### Adjusting the biaxial strain in the (11-20) plane to obtain a given strain normal to the plane in Al3P2N (P3m1)

The aim here is to find the biaxial strain in the (11-20) plane that gives Al3P2N (P3m1) a strain normal to the plane of -0.63 % within 0.10 %. All calculations were done with PBEsol in VASP 6.6.1. Only -1.6, -0.8, +0.8 and +1.6 % can be used as settings.

A first run at -1.6 % results in 1.30 %. The value so far is too high. Since a crystal that is stretched in a plane usually gets thinner across it, I moved to +0.8 %, which gave -0.63 %. This falls within the tolerance, which ends the search after two runs.